Target: elastic constant C33 = 49.32 GPa ± 8.00 GPa. Candidates: 14 crystals that contain aluminium. Method: LDA in CP2K 2026.2, one candidate per run. For each candidate, the mean nearest-neighbour distance is available from earlier calculations. The values are these:

```
candidate   structure  mean nearest-neighbour distance (Å)
Al3P2N          I-4m2                                 2.15
AlGaS3            R3c                                 2.36
Al3S2             R32                                 2.35
Al3SbAs2         P3m1                                 2.47
ScAlO3            R3c                                 1.89
Al2InAs3        I-4m2                                 2.47
Al2S3           P-3m1                                 2.34
GaAlP2          P-4m2                                 2.35
AlGa2As2P        P3m1                                 2.39
Al2InBiAs2       P3m1                                 2.54
Sc2AlN3         I-4m2                                 1.99
AlSbTe2Se         R3m                                 2.80
AlIn2Sb2P       I-4m2                                 2.60
YAlN2           P-6m2                                 2.14
```

The choice is guided by earlier results for crystals that contain aluminium, in which a larger mean nearest-neighbour distance was mostly accompanied by a lower elastic constant C33.

Run 1: Al3P2N, 138.92 GPa. The value is above the target, which calls for a larger mean nearest-neighbour distance. AlGa2As2P, at 2.39 Å, gives 159.72 GPa. The result for AlGa2As2P runs counter to the expected trend and moves away from the target, which shows that more than the mean nearest-neighbour distance is involved. Further candidates are calculated. Since the value lies above the target, AlIn2Sb2P is chosen for its larger mean nearest-neighbour distance of 2.60 Å. It yields 83.00 GPa. Too high. Next: AlSbTe2Se, with a larger mean nearest-neighbour distance (2.80 Å). Result: 46.44 GPa. The tolerance is met, and this crystal is the one looked for. The search took four runs.